### Searching crystals that contain chlorine for a chosen minimum direct gap

Among 10 crystals that contain chlorine, we look for a minimum direct gap of 4.65 eV with a tolerance of 0.20 eV. The minimum direct gap of each candidate is calculated with G0W0@PBE in ABINIT, one at a time. The structures used here are not relaxed with the same method. They were relaxed earlier with PBE.

The following table shows each candidate with its known mean atomic mass.

<table>
<tr><th>candidate</th><th>structure</th><th>mean atomic mass (u)</th></tr>
<tr><td>K2NaCl3</td><td>P-3m1</td><td>35</td></tr>
<tr><td>CaCl2</td><td>fluorite</td><td>37</td></tr>
<tr><td>PbCl2</td><td>rutile</td><td>93</td></tr>
<tr><td>RbCl</td><td>rock salt</td><td>60</td></tr>
<tr><td>Tl2BrCl</td><td>P4/mmm</td><td>131</td></tr>
<tr><td>PbBrCl</td><td>P4/nmm</td><td>108</td></tr>
<tr><td>CsCaCl3</td><td>cubic perovskite</td><td>56</td></tr>
<tr><td>CuCl</td><td>wurtzite</td><td>49</td></tr>
<tr><td>KCl</td><td>P6_3/mmc</td><td>37</td></tr>
<tr><td>Rb2BrCl</td><td>P4/mmm</td><td>72</td></tr>
</table>

The choice is guided by earlier results for crystals that contain chlorine. In these, the crystals with a higher mean atomic mass mostly have a smaller minimum direct gap.

Starting with KCl, we obtain 7.81 eV. To lower the result, we choose a higher mean atomic mass. The candidate Rb2BrCl (72 u) gives 6.55 eV. From the last two results, a straight line points to a mean atomic mass near 125 u. Tl2BrCl is nearest among those left, with 131 u, and gives 3.27 eV. Linear estimate: a mean atomic mass of about 106 u. Nearest candidate left: PbBrCl, with 108 u. Result: 4.01 eV. Linear estimate from the last two results: mean atomic mass about 88 u. The nearest remaining candidate, PbCl2 at 93 u, gives 4.72 eV. This crystal meets the target of 4.65 eV within the tolerance. The search ends here, after five runs.